### Reaching a set mean nearest-neighbour distance in AlGaIn2As4 (Pm) by varying the biaxial strain in the (100) plane

Goal: find the biaxial strain in the (100) plane at which AlGaIn2As4 (Pm) has a mean nearest-neighbour distance of 2.570 Å (±0.002 Å). All runs used SevenNet-l3i5 in SevenNet. Runs are only available at -3, -1.5, 0, +1.5 and +3 %.

I started at -1.5 % and got 2.536 Å. Stretching a crystal usually moves its atoms apart. With the current value too low, that points to +1.5 %, and the run there gives 2.558 Å. A linear estimate from the last two runs points to about +3.1 %, so I ran the nearest setting, +3 %: 2.569 Å. This is within the tolerance, and the search is done.

Every run above is in the table below, in the order it was made.

| strain (%) | mean nearest-neighbour distance (Å) |
|---|---|
| -1.5 | 2.536 |
| 1.5 | 2.558 |
| 3 | 2.569 |